The aim is to find the biaxial strain in its plane that brings the band gap of Sb2Te2Se (single layer) to 0.682 eV, within 0.020 eV. Each run is an LDA calculation in FLEUR. The crystal structures had been relaxed with PBEsol before these calculations. For reference, the available settings are 0, +1.2, +2.4 and +3.6 %, and no others.

The search starts at 0 %, with a result of 0.778 eV.

A value above the target at the outermost setting leaves settings on one side only. The next, +2.4 %, yields 0.567 eV.

From the last two runs, a linear estimate gives roughly +1.1 %. The next run is at +1.2 %, the nearest available setting, with a result of 0.673 eV.

This falls within the tolerance, so the search is complete.

For reference, the runs above are collected below in the order they were made.

```
strain (%),band gap (eV)
0,0.778
2.4,0.567
1.2,0.673
```